Among 9 crystals with the wurtzite structure, one is sought whose lattice parameter c equals 5.938 Å within 0.100 Å. The candidates are calculated one after the other with revPBE in GPAW.

The table below lists the mean atomic mass of each candidate, which is already known.

| candidate | mean atomic mass (u) |
|---|---|
| BeO | 12.51 |
| InBi | 161.90 |
| InAs | 94.87 |
| MgTe | 75.95 |
| SnC | 65.36 |
| AlSb | 74.37 |
| CdTe | 120.00 |
| MgO | 20.15 |
| GaP | 50.35 |

Earlier results for crystals with the wurtzite structure show that those with a higher mean atomic mass mostly have a larger lattice parameter c. This guides the choice of candidates.

The search begins with CdTe. Its lattice parameter c is calculated to be 7.723 Å. To lower the result, the search moves to a lower mean atomic mass: SnC, with 65.36 u, gives 5.901 Å. This crystal therefore satisfies the condition, and the search ends after two runs.